## Finding the pressure that gives TiMoS4 (P-6m2) a chosen volume per atom

The aim is to find the pressure at which TiMoS4 (P-6m2) has a volume per atom of 16.074 Å³, within 0.070 Å³. The runs were made with LDA in CP2K. The choice is limited to 0, 2, 4 and 6 GPa, since these are the only settings at which runs can be made.

The first run, at 6 GPa, gives 15.931 Å³. Here the value is too low, and pressure lowers the volume per atom. This points to 4 GPa as the next setting, which yields 16.276 Å³. Between 4 GPa and 6 GPa, two neighbouring settings, the result passes the target of 16.074 Å³, yet neither run lands within the tolerance. The best available setting is 6 GPa, which gives 15.931 Å³. Joining the two results with a straight line suggests about 5.2 GPa.